We want to find the share of Te replaced by Se at which the mean nearest-neighbour distance of HfTeS (single layer) reaches 2.6316 Å, within 0.0030 Å. To answer this, we run calculations with PET-MAD-S 1.6 in UPET. Our runs are limited to the settings 0, 25, 50, 75 and 100 %.

We start at 100 % and obtain 2.5863 Å.
I start at one end of the range, and the result falls short. This leaves settings on one side only. With 50 %, the value becomes 2.6154 Å.
We fit a straight line to the last two runs and find the target at roughly 22 %. Running at 25 %, the nearest available setting, gives 2.6324 Å.
This meets the target of 2.6316 Å within the tolerance, and the search finishes after three runs.

The following table summarises each run of this search in the order it takes place.

| share replaced (%) | mean nearest-neighbour distance (Å) |
|---|---|
| 100 | 2.5863 |
| 50 | 2.6154 |
| 25 | 2.6324 |